The aim was to identify the strain along [100] under uniaxial stress at which Gd2AuSn4 (P-4m2) has a density of 9.12 g/cm³, within 0.01 g/cm³. To this end, PBEsol calculations were carried out with VASP. Runs can be performed only at the settings -2.4, -1.2, 0, +1.2 and +2.4 %, and no intermediate values are accessible.

The first calculation, performed at 0 %, yielded 9.18 g/cm³.
The value obtained so far was too high. Since stretching a crystal usually lowers its density, the search moved to +1.2 %, which gave 9.15 g/cm³.
A linear estimate based on the last two results places the target near +2.4 %. The closest available setting is +2.4 %, at which 9.12 g/cm³ was obtained.
With this value, the target is reproduced within the tolerance, and the search was terminated.